Finding the biaxial strain in the (001) plane at which AlGa3P2N2 (Cmm2) reaches a target mean nearest-neighbour distance

At which biaxial strain in the (001) plane does the mean nearest-neighbour distance of AlGa3P2N2 (Cmm2) reach 2.100 Å, within 0.001 Å? We answer this with MACE-MPA-0 calculations in MACE 0.3.16. You can only run the calculation at the following settings: 0, +1.2, +2.4 and +3.6 %.

Our first run is at 0 %. The result is 2.086 Å. At this point the result is too low, and stretching a crystal usually moves its atoms apart. The search therefore continues with +1.2 %, which yields 2.093 Å.

A linear estimate based on the last two runs points to about +2.4 %. We take the nearest available setting, +2.4 %, which gives 2.100 Å. The result is within the tolerance, and the search is finished after three runs.